Calculations with HLE17, carried out in VASP 6.6.1, are used to find the strain along [1-100] under uniaxial stress that brings the minimum direct gap of MoN2 (P6_3/mmc) to 1.029 eV, within 0.005 eV. All structures were first relaxed with r2SCAN. The data cover the settings 0, +0.8, +1.6 and +2.4 % and no others.

The first run, at 0 %, gives 1.097 eV. Too high a value at the very first setting, which lies at one end of the range, leaves settings on one side only. Of these, +0.8 % is tried next and gives 1.069 eV. The last two runs, joined by a straight line, point to roughly +1.94 %. +1.6 % is the closest setting available and yields 1.039 eV. The last step went the right way but not far enough, so the next run goes further, to +2.4 %. It gives 1.012 eV. The search ends without a match. The target of 1.029 eV falls between the results for +1.6 % and +2.4 %, two neighbouring settings, and neither is within the tolerance. +1.6 % is closer, with 1.039 eV, and a straight line between the results meets the target at about +1.90 %.